This search covers 12 crystals of four elements. The target effective electron mass is 0.41 mₑ, within 0.03 mₑ. Candidates are calculated one after the other with mBJ in VASP. These calculations start from structures relaxed with another method, HSE06. Table: minimum direct gap for each candidate, from earlier calculations.

```
candidate           minimum direct gap (eV)
Li8SnPbO8 (Amm2)                      3.492
Zn4CdSe3S2 (R3m)                      2.704
LiAl2AgS4 (I-4)                       4.064
CaSn2PbO6 (P4/mmm)                    3.158
Ba2TaAlO6 (Fm-3m)                     4.805
GaCd2AuS4 (I-42m)                     1.488
YSc2InN4 (P4mm)                       1.373
GaInCu2S4 (I-42m)                     0.884
SrTaNO2 (P4mm)                        2.832
Li8TiSnO8 (Amm2)                      5.357
Ba3HfTi2O9 (P-3m1)                    3.342
Sc2AlInN4 (P4mm)                      1.369
```

Guide for the search: in earlier results for crystals of four elements, the effective electron mass is mostly larger where the minimum direct gap is larger. The first candidate, SrTaNO2, gives 0.62 mₑ. The result is too high. Next is a crystal with a smaller minimum direct gap: YSc2InN4, with 1.373 eV. It gives 0.41 mₑ. This is the crystal we were looking for. No further candidate is needed.